We look for the biaxial strain in the (0001) plane that brings the volume per atom of WSiC2 (P3m1) to 11.32 Å³, within 0.02 Å³, using PBEsol calculations in VASP. Only the settings -1, -0.5, 0, +0.5 and +1 % are available for calculation.

Starting at 0 %, we get 11.48 Å³.
The value so far is too high. Since stretching a crystal usually gives it more volume, the next run moves to -1 %, which gives 11.31 Å³.
The value falls inside the tolerance around the target, which ends the search after two runs.
Interpolating between the runs, exactly 11.32 Å³ would fall at about -0.941 %.